Using VASP 6.6.1 with G0W0@PBE, we locate the biaxial strain in the (0001) plane at which Mg4TeSeS2 (P3m1) reaches a minimum direct gap of 2.600 eV to within 0.020 eV. We relax all crystal structures with PBEsol before these calculations. The available settings are limited to -2, 0, +1 and +2 %.

At 0 %, the first calculation yields 2.786 eV.
The value exceeds the target. To find the direction, we run a second calculation at +2 %, which gives 2.930 eV.
From a straight line through the two most recent runs, the target lies at roughly −2.6 %. At −2 %, the closest available setting, we find 2.598 eV.
The search therefore ends after three runs, since the result falls within the tolerance.